## Pressure as a control on the lattice parameter a of NiAs (NiAs type)

Calculations with PBEsol in SIESTA 5.4.2 are used to determine the pressure at which NiAs (NiAs type) has a lattice parameter a of 3.5208 Å, to within 0.0050 Å. It should be kept in mind that the calculations were restricted to 0, 5, 10 and 15 GPa.

The first run, at 0 GPa, gives 3.6183 Å. The current value is too high, and the physics offers a clear guide here: pressure usually shortens the lattice parameters. Following this, the search turns to 10 GPa, where the value is 3.5482 Å. A straight line through the last two runs reaches the target at about 13.9 GPa. The nearest available setting is 15 GPa, which gives 3.5183 Å. This meets the target of 3.5208 Å within the tolerance, which concludes the search after three runs.